# Ga2O3 (C2/m): reaching a target Young's modulus by varying the share of Ga replaced by Al

At which share of Ga replaced by Al does the Young's modulus of Ga2O3 (C2/m) reach 202 GPa, within 4 GPa? We answer this with calculations using PBE in the unnamed code. The runs are limited to 0, 25, 50, 75 and 100 %.

At 100 %, the first run gives 257 GPa. The first run sits at one end of the available settings. Its value is too high. Settings on one side remain to be tried. Next comes 75 %, with a result of 233 GPa. By a straight line through the last two points, the target lies at about 43 %. We run at 50 %, the nearest setting. This gives 211 GPa.

We moved toward the target but did not reach it. We continue to 25 %. This gives 200 GPa. The result agrees with 202 GPa within the tolerance. The search ends after four runs. An interpolation between the runs puts exactly 202 GPa at about 29.5 %.